Which of 8 sheets that contain bismuth has an electron affinity of 4.134 eV, within 0.020 eV? The electron affinity is computed one candidate at a time with WC in Quantum ESPRESSO 7.5. The structures were relaxed with r2SCAN beforehand.

Previous calculations provide the band gap for each candidate, listed below.

```
candidate     band gap (eV)
PbBi2Te4               0.95
BiSbSe3                0.56
CdBi2Te4               0.76
Ge2Bi2S5               0.66
BiSb3Te3Se3            0.48
BiSbTe3                0.68
MnBi2Te4               0.71
Bi2Sb2Te3Se3           0.36
```

Among sheets that contain bismuth, those with a larger band gap have mostly had a smaller electron affinity in earlier results. That guides which candidate to try.

I started with BiSb3Te3Se3. Its electron affinity comes out as 4.739 eV.

Since the value is too high, the next candidate is MnBi2Te4, whose band gap is larger (0.71 eV). Result: 4.139 eV.

So this one matches 4.134 eV, and the search ends here.